Using r2SCAN in VASP 6.6.1, the biaxial strain in the (001) plane is varied until the volume per atom of Ti3Al5 (Pmmm) lies within 0.050 Å³ of 16.148 Å³. Only the settings -1.5, 0, +1.5 and +3 % were available for the runs.

At 0 %, the first run yields 15.819 Å³. The value so far is too low. Since stretching a crystal usually gives it more volume, the next setting is +3 %, which gives 16.427 Å³. Linear estimation from the last two runs gives about +1.6 %. At +1.5 %, the closest setting available, the result is 16.131 Å³. That result lies close enough to 16.148 Å³, so no further run is needed.